Task: find which of 13 crystals of three elements has a formation energy of -0.9122 eV/atom, within 0.0700 eV/atom. The formation energy is calculated for one candidate at a time with PBEsol in GPAW 26.7.0.

The candidates and their volumes per atom, as obtained in earlier calculations, are listed here.

| candidate | volume per atom (Å³) |
|---|---|
| ScGa2Ru (Heusler) | 15.1 |
| Ti2ZnSi (Pmmm) | 14.4 |
| AlAg2Sn (P-6m2) | 20.3 |
| HfMoC (P3m1) | 13.8 |
| MnNiPt (P3m1) | 13.0 |
| WBi2O6 (Cmce) | 13.4 |
| GaInSe2 (I222) | 24.3 |
| ZrTi2C3 (I4/mmm) | 10.9 |
| InCuSe2 (P-4m2) | 24.1 |
| TaVO4 (I4_1md) | 10.9 |
| Si5Ge6Pb (P-4m2) | 22.8 |
| Al4NiHg (R-3m) | 17.4 |
| NbMoN2 (Pmma) | 10.1 |

In earlier results for crystals of three elements, volumes per atom and formation energies mostly moved in the same direction: a larger volume per atom, a higher formation energy. This trend guides the selection here. The search begins with AlAg2Sn, for which the result is 0.0453 eV/atom. This is too high, so a crystal with a smaller volume per atom is next: HfMoC, with 13.8 Å³. It gives -0.4633 eV/atom. Too high. Moving to a smaller volume per atom, ZrTi2C3 (10.9 Å³) is calculated and yields -0.8432 eV/atom. The search ends here with this crystal. Total: three runs.